Aim: find the biaxial strain in the (0001) plane at which Sb2TeSeS (R3m) has a density of 5.639 g/cm³, within 0.007 g/cm³. Calculations with PBE+D3 in SIESTA. Only the following settings are open for runs: -0.75, 0, +0.75 and +1.5 %.

At 0 % the first run gives 5.691 g/cm³.
With the value too high, +1.5 % is taken next, since stretching a crystal usually lowers its density. Obtained: 5.618 g/cm³.
From a linear estimate through the last two points, the target lies at about +1.07 %. The nearest setting available is +0.75 %, which gives 5.653 g/cm³.
Search ended without a match. The results for +0.75 % and +1.5 %, which are neighbouring settings, lie on either side of 5.639 g/cm³, both outside tolerance. +0.75 % is closest at 5.653 g/cm³. Interpolated setting for the target: about +1.05 %.